Calculations with MACE-MPA-0 in MACE search 13 crystals that contain oxygen for a shear modulus of 63 GPa, within 4 GPa, one candidate at a time.

Earlier calculations supply the formation energy for all candidates, and the table below lists them.

```
candidate                  formation energy (eV/atom)
Na2TeO4 (Cmcm)                                  -1.50
BaScAlB2O7 (R3)                                 -3.06
Ba3CaAs2O (P4/mmm)                              -1.32
HfGeO4 (I-4m2)                                  -2.66
Mg3AlGaO6 (R3m)                                 -2.59
HfTiSi2O8 (I-4m2)                               -3.13
Ba3ZrHfO7 (I4mm)                                -3.33
Mg3Zn4CdO8 (P3m1)                               -1.96
SrEuTi2O6 (P4/mmm)                              -3.29
SrTiO3 (cubic perovskite)                       -3.30
K2ZrAlBO6 (R3m)                                 -2.69
Ba2TiTaO6 (P4/mmm)                              -3.15
Lu2Si3N4O3 (P-42_1m)                            -2.19
```

Earlier results for crystals that contain oxygen show that those with a higher formation energy mostly have a lower shear modulus, and this guides the choice of the next candidate.

First in line is Mg3AlGaO6, with a calculated shear modulus of 42 GPa.

The result falls short of the target. We turn to a crystal with a lower formation energy, BaScAlB2O7 with -3.06 eV/atom, and obtain 17 GPa.

The result for BaScAlB2O7 runs against the rule of thumb and moves away from the target. Since the formation energy is not the whole story, the search carries on. To raise the result, the next candidate is Ba3ZrHfO7, whose formation energy of -3.33 eV/atom is lower. It gives 65 GPa.

This crystal is the one the search looks for, so the search ends.